### Biaxial strain in the (001) plane as a route to a target band gap in TiO2 (Fd-3m)

Task: find the biaxial strain in the (001) plane that gives TiO2 (Fd-3m) a band gap of 3.86 eV, within 0.01 eV. The answer comes from rSCAN calculations done in Quantum ESPRESSO 7.5. Relaxation of the structures was done earlier, using LDA. The search is limited to the settings 0, +0.75, +1.5 and +2.25 %, since runs are possible there and nowhere else.

The first run, at 0 %, gives 3.99 eV. An end setting was tried first, and the value it gave lies above the target. The remaining candidates are therefore all on one side. +0.75 % is next and yields 3.95 eV. A linear estimate from the last two runs points to about +2.44 %. The closest setting on offer is +2.25 %. It gives 3.86 eV. This is within the tolerance. The search is complete.